The question here is what biaxial strain in the (0001) plane brings the density of Cd2HgSeS2 (P3m1) to 5.79 g/cm³, to within 0.01 g/cm³. Calculations with PET-MAD-S 1.6 in UPET answer it. For this check, the available settings are -0.8, 0, +0.8 and +1.6 %, so the answer has to come from one of those.

The first calculation, at 0 %, gives 5.88 g/cm³.

Stretching a crystal usually lowers its density. Given that the value is too high, +0.8 % is the sensible next setting, and it gives 5.83 g/cm³.

Drawing a straight line through the last two results puts the target near +1.44 %. I ran the nearest setting, +1.6 %, and got 5.78 g/cm³.

Close enough to the target of 5.79 g/cm³. Done after three runs.